The aim is to find the biaxial strain in the (100) plane at which ZnCdCl4 (C2/m) has a minimum direct gap of 5.20 eV, to within 0.01 eV. I use HSE06@PBE in GPAW. Before these calculations, all structures were relaxed with PBE+D3(BJ). The settings I can compute are limited to -1.2, 0, +1.2 and +2.4 %.

Starting at -1.2 %, I get 5.22 eV. My first run used the setting at one end of the range, and its result came out too high. That leaves only settings on one side, so I ran 0 % next, which gives 5.17 eV. I stop here without a hit. The target, 5.20 eV, falls between the results for the adjacent settings -1.2 % and 0 %, and neither result is close enough. I record -1.2 % as the closest, with 5.22 eV, and a linear estimate of about -0.7 % for the point where 5.20 eV would be reached.